On the choice of pressure for a specified minimum direct gap in CdTe (zinc blende)

For CdTe (zinc blende), the pressure is sought at which the minimum direct gap equals 1.05 eV within a tolerance of 0.02 eV. The calculations use LDA in VASP 6.6.1. At settings other than 0, 2, 4 and 8 GPa, no runs could be done.

At 0 GPa, the first calculation yields 0.63 eV. The value from the first run is too low, and that run used the extreme setting. Accordingly, the search continues on the one remaining side with 4 GPa, which gives 0.86 eV. Drawing a straight line through the two most recent results gives an estimate of about 7.3 GPa. At the nearest available setting, 8 GPa, the value is 1.04 eV. Since this value satisfies the tolerance, the search terminates after three runs.